The runs below search for the biaxial strain in the (001) plane that gives VGaS4 (Cmcm) a volume per atom of 19.77 Å³, allowing 0.05 Å³ either way. They were done with PBEsol in Quantum ESPRESSO 7.5. The data set contains runs for -1.6, -0.8, 0, +0.8 and +1.6 %, and for no other settings.

A first run is made at 0 %. It gives 20.22 Å³. At this point the value is too high. The search continues on the side given by the fact that stretching a crystal usually gives it more volume, which leads to -0.8 % and a result of 19.97 Å³. The last two runs define a straight line that meets the target at about -1.44 %. The nearest setting available is -1.6 %, where the calculation gives 19.74 Å³. Since this falls within the tolerance, the search is complete.